Finding the biaxial strain in the (001) plane at which YNbSi2O8 (I-4) has the wanted band gap

For YNbSi2O8 (I-4), the task is to tune the biaxial strain in the (001) plane until the band gap is 2.97 eV, within 0.02 eV. Each setting is calculated with PBE in VASP. The setup allows runs at -3.6, -2.4, -1.2 and 0 % only, and nothing in between.

Our first calculation was done at 0 %. It gives 2.72 eV. The first run already used the setting at the end of the range, and its value came out too low. Only settings on one side remain, so the next run used -1.2 %, which gave 2.82 eV. We are closer but not there yet, so we continued in the same direction to -3.6 %. It gives 3.00 eV. Between -3.6 % and -1.2 % the value passes the target, so we tried -2.4 % next. The result is 2.92 eV. No available setting meets the tolerance. The neighbours -3.6 % and -2.4 % bracket the target of 2.97 eV, yet both miss it. Of the two, -3.6 % comes closest with 3.00 eV, and interpolating linearly between them puts the target near -3.2 %.